At which shear strain between [001] and [110] does the mean nearest-neighbour distance of ThO2 (fluorite) reach 2.41 Å, within 0.01 Å? Calculations with r2SCAN in VASP 6.6.1 answer this. The possible settings are 0, +1.8, +3.6 and +5.4 %. Values between them were not calculated.

The first run, at 0 %, gives 2.43 Å. A result that is too high at an extreme setting leaves settings on one side only. The search therefore continued with +1.8 %. This run gave 2.41 Å. This is close enough to the target. The search took two runs in all.